This section determines the biaxial strain in the (0001) plane at which the density of TiSe2 (P6_3mc) reaches 5.34 g/cm³, within 0.02 g/cm³, using r2SCAN+D3(BJ) calculations in VASP. Runs can be carried out at -3, -2, -1 and 0 %, and at no other setting.

The search begins at 0 %, where the result is 5.13 g/cm³.

It is known that stretching a crystal usually lowers its density. As the result so far is too low, the search moves to -1 %, where the value is 5.21 g/cm³.

Following a straight line through the two latest results leads to about -2.6 %. The nearest setting, -3 %, produces 5.37 g/cm³.

Since the results at -3 % and -1 % bracket the target, -2 % is chosen next. The run gives 5.29 g/cm³.

The search ends without a setting that satisfies the tolerance. The results for -3 % and -2 %, adjacent among the available settings, bracket the target of 5.34 g/cm³ without falling within the tolerance of it. The closest result is 5.37 g/cm³, obtained with -3 %. A straight line between the two results meets the target near -2.6 %.